### Exercise: setting the lattice parameter c of BaZrAl2O6 (P4/mmm) by changing the pressure

In this exercise, we look for the pressure at which BaZrAl2O6 (P4/mmm) has a lattice parameter c of 7.3498 Å, to within 0.0100 Å. The calculations use PBEsol in SIESTA. The available runs cover 0, 5, 10 and 20 GPa, and no other settings.

Our first run is at 0 GPa. The result is 7.4690 Å. So far the value is too high. Since pressure usually shortens the lattice parameters, the next run uses 5 GPa, which gives 7.4065 Å. A straight line through the last two runs reaches the target at about 9.5 GPa. The nearest available setting is 10 GPa, which gives 7.3477 Å. That is close enough to the target of 7.3498 Å, and we stop after three runs.

For reference, the following table collects every run from this section in the order they were done.

```
pressure (GPa),c (Å)
0,7.4690
5,7.4065
10,7.3477
```